For Nb3V3Sn2 (R32), the biaxial strain in the (0001) plane was sought at which the density equalled 8.28 g/cm³ to within 0.01 g/cm³. The density was calculated with WC using SIESTA. The calculations were restricted to -0.8, 0, +0.8 and +1.6 %, and no other settings were available.

At +0.8 %, the initial calculation yielded 8.23 g/cm³. The current value was too low, and because stretching a crystal usually lowers its density, the search turned to the side this implied. At -0.8 % the result was 8.33 g/cm³.

A straight line through the last two results reached the target at about 0.00 %. The nearest available setting was 0 %, which gave 8.28 g/cm³. This met the target of 8.28 g/cm³ within the tolerance, and no further runs were made.